Effect of pressure on the mean nearest-neighbour distance of Ti2Al12WMo (I4/mmm)

The question is which pressure brings the mean nearest-neighbour distance of Ti2Al12WMo (I4/mmm) to 2.653 Å, within 0.004 Å. It is answered with PBEsol in VASP. Values are available at 0, 3, 6 and 9 GPa. Other settings have no entries.

Run 1 is at 0 GPa. The result is 2.680 Å. The value so far is too high. Since pressure usually brings the atoms closer together, the next run uses 6 GPa. It gives 2.643 Å.

A linear estimate places the target at about 4.4 GPa. So the next run is at 3 GPa, which gives 2.661 Å. No setting meets the target. 3 GPa and 6 GPa are neighbours, and the target of 2.653 Å lies between their results. Neither result is within the tolerance. The closest is 3 GPa, with 2.661 Å. A straight line between the two results reaches 2.653 Å at about 4.3 GPa.